# Si2Sn (I-4m2): biaxial strain in the (110) plane required for a given volume per atom

The question was at which biaxial strain in the (110) plane the volume per atom of Si2Sn (I-4m2) would be 23.67 Å³, with a tolerance of 0.04 Å³. It was answered by runs with LDA in GPAW. The runs were restricted to the following settings: -1.6, -0.8, 0, +0.8 and +1.6 %.

The search began at 0 %, where the calculation gave 23.88 Å³. -0.8 % was tried next and gave 23.67 Å³. It had been chosen because the value was too high and because stretching a crystal usually gives it more volume. This met the tolerance, and the search stopped after two runs.